## Which crystal to pick among crystals with the half-Heusler structure for a target Debye temperature

The goal here is to find, among 8 crystals with the half-Heusler structure, one with a Debye temperature of 315.5 K, within 7.0 K. Candidates were calculated one after another with PET-OMat-S in UPET 0.3.1. The table lists the mean nearest-neighbour distance of the candidates, as obtained in earlier calculations.

| candidate | mean nearest-neighbour distance (Å) |
|---|---|
| VFeSb | 2.51 |
| LaPtBi | 3.02 |
| NbFeBi | 2.64 |
| NbFeSb | 2.58 |
| HfPtSi | 2.64 |
| VPtSi | 2.52 |
| InAuSn | 2.92 |
| TaFeSb | 2.58 |

Earlier results for crystals with the half-Heusler structure show that those with a larger mean nearest-neighbour distance mostly have a lower Debye temperature. This guides the choice of the next candidate.

Starting with InAuSn, the calculated Debye temperature is 143.9 K.

Since the value is too low, the next candidate should have a smaller mean nearest-neighbour distance. That is NbFeSb, at 2.58 Å, and it yields 409.5 K.

Above the target, so the search turns to a larger mean nearest-neighbour distance. For NbFeBi, with a mean nearest-neighbour distance of 2.64 Å, the result is 314.8 K.

This crystal is the one we were looking for, so the search stops here.